Finding a crystal with a set change in volume per atom among indium-doped crystals

Target: a change in volume per atom of -0.8 %, within 0.1 %. Candidates: 13 indium-doped crystals. Each is calculated in turn with r2SCAN+rVV10 in the unnamed plane-wave code. The following table gives the distance to the site's neighbours of the candidates. These values come from earlier calculations.

| candidate | crystal structure | defect | mean distance to neighbours (Å) |
|---|---|---|---|
| LuRu2Si2 | I4/mmm | In-doped, cell of 25 atoms | 2.58 |
| Ta2VO6 | P4_2/mnm | In-doped, cell of 36 atoms | 2.15 |
| Pb2Bi2Te5 | P-3m1 | In-doped, cell of 36 atoms | 2.88 |
| SnPbTeSe | R3m | In-doped, cell of 28 atoms | 3.10 |
| CdGeAs2 | I-42d | In-doped, cell of 40 atoms | 2.66 |
| Li2MgBi | P4/mmm | In-doped, cell of 32 atoms | 3.08 |
| GeBi2Te4 | R-3m | In-doped, cell of 28 atoms | 3.04 |
| Ti3PbO8 | Cmmm | In-doped, cell of 48 atoms | 2.14 |
| TiZnO3 | R3c | In-doped, cell of 40 atoms | 2.17 |
| Si3Ge6SnPb2 | P31m | In-doped, cell of 36 atoms | 2.57 |
| Cd2Sn2Sb3P | C2 | In-doped, cell of 32 atoms | 2.75 |
| Cd2TeSe | P-4m2 | In-doped, cell of 32 atoms | 2.80 |
| GaAs | Pa-3 | In-doped, cell of 32 atoms | 2.63 |

For indium-doped crystals, earlier results link the distance to the site's neighbours to the change in volume per atom. A larger distance to the site's neighbours mostly means a smaller change in volume per atom. Candidates are chosen accordingly.

The search starts with In-doped Cd2TeSe. The calculated change in volume per atom is 1.0 %.

Since the value is too high, In-doped SnPbTeSe follows. Its distance to the site's neighbours of 3.10 Å is larger. The calculation gives -2.2 %.

A linear estimate from the last two results gives a distance to the site's neighbours of about 2.97 Å. The closest remaining candidate is In-doped GeBi2Te4, with 3.04 Å. Its result is -1.1 %.

Since the value is too low, In-doped Pb2Bi2Te5 follows. Its distance to the site's neighbours of 2.88 Å is smaller. The calculation gives -0.8 %.

This crystal is the one sought. The search ends after four runs.